## Determination of the share of Rh replaced by Cu at which Rh (fcc) attains a given transverse speed of sound

At what share of Rh replaced by Cu does the transverse speed of sound of Rh (fcc) come to 3.70 km/s? A result within 0.07 km/s is accepted, and each run is made with PET-OMAD-S in UPET. The settings at which a calculation may be performed are restricted to 0, 25, 50, 75 and 100 %.

A starting value of 2.36 km/s is obtained at 75 %. As the result lies too low and one run gives no direction, a second calculation is carried out at 100 %. It yields 2.35 km/s. The result moved away from the target. A run is therefore made on the other side, at 50 %, and 2.55 km/s is obtained. Since the last step did not go far enough, 0 % is tried next, in the same direction. The result is 3.75 km/s. The result agrees with the target within the tolerance, so the search is stopped after four runs.